### The strain along [001] under uniaxial stress at which Sn (Ia-3) attains a chosen volume per atom

Using VASP 6.6.1 with PBEsol, we looked for the strain along [001] under uniaxial stress at which Sn (Ia-3) attains a volume per atom of 31.62 Å³, accepting results within 0.02 Å³. Runs are available at -2, -1, 0, +1 and +2 % and at no other settings.

A first run at 0 % returns 31.40 Å³.
The value so far is too low. Since stretching a crystal usually gives it more volume, the next run moved to +2 %, which gave 31.63 Å³.
That result lies within the tolerance, and no further runs were needed. The search took two runs in total.
For exactly 31.62 Å³, interpolating between the runs gives a setting of about +1.91 %.